The aim is a maximum zone-centre phonon frequency without LO shift of 493 cm⁻¹, within 30 cm⁻¹, among 12 crystals that contain tin. Each candidate gets its own r2SCAN calculation in VASP. From earlier runs, the mean nearest-neighbour distance of each candidate is as follows.

```
candidate	structure	mean nearest-neighbour distance (Å)
SnPbSeS	R3m	2.9566
SiSnSe	P4/nmm	2.7332
BaSnSO6	F-43m	1.8560
SrSnO3	cubic perovskite	2.2001
Si7Sn	Amm2	2.3809
SnPbTe2	R-3m	3.2111
SnO2	rutile	2.0616
SnPbSeS	Pmm2	2.8627
InSn	NiAs type	3.0829
Pd3Sn	Cu3Au type	2.8338
SnO2	P3_121	1.9502
Mg4GeSn	P4/mmm	2.8199
```

Guiding the choice: in earlier results for crystals that contain tin, those with a larger mean nearest-neighbour distance mostly had a lower maximum zone-centre phonon frequency without LO shift.

The search starts with SnO2 (P3_121), whose maximum zone-centre phonon frequency without LO shift comes out at 789 cm⁻¹. Too high. Next is Si7Sn, which has a larger mean nearest-neighbour distance (2.3809 Å), giving 495 cm⁻¹. Close enough to 493 cm⁻¹. This crystal is the one, found after two runs.